## Search over strain along [1-100] under uniaxial stress for a target density of Zn5Se2S3 (R3m)

We search for the strain along [1-100] under uniaxial stress that brings the density of Zn5Se2S3 (R3m) to 4.654 g/cm³ ± 0.004 g/cm³, using PET-MAD-S 1.6 in UPET. Only -2, -1, 0, +1 and +2 % can be used as settings for the runs.

The search begins at 0 %, with a result of 4.632 g/cm³. Because stretching a crystal usually lowers its density, a value that is too low points to -2 % as the next setting. That run gives 4.673 g/cm³. By a linear estimate, the target lies at about -1.1 %. The next run uses -1 %, the nearest available, and gives 4.652 g/cm³. This is within the tolerance, so the search ends after three runs.